At which thickness of a film with (001) faces does the work function of HfPtSi (Pnma) come to 4.251 eV, within 0.004 eV? Runs with PBEsol in VASP were made to find out. Only the settings 7.5, 11.2, 15 and 18.7 Å were available for the runs.

The run at 7.5 Å came first and gave 4.079 eV. With the first run already at the end of the available settings and its result too low, only one side was left to search. The run at 15 Å followed and gave 4.241 eV. The last step had gone the right way but not far enough, so the next run was made further on, at 18.7 Å. It gave 4.252 eV. The result fell within the tolerance, and no further runs were needed.